For NaBH4O4 (P2_1/c), we look for the pressure that brings the minimum direct gap to 5.23 eV, allowing a deviation of 0.01 eV, and we do so by running PBE+D3(BJ) calculations in GPAW. In answering this, we are restricted to the settings at which a run can be made, namely 0, 0.5, 1 and 2 GPa.

The search opens with a run at 0 GPa, which gives 5.17 eV.
The first run was made at one end of the range of settings, and its value came out too low. Only settings on one side of it are left to try, so we turn next to 0.5 GPa, which gives 5.22 eV.
Since this is within the tolerance of the target, the search ends at this point.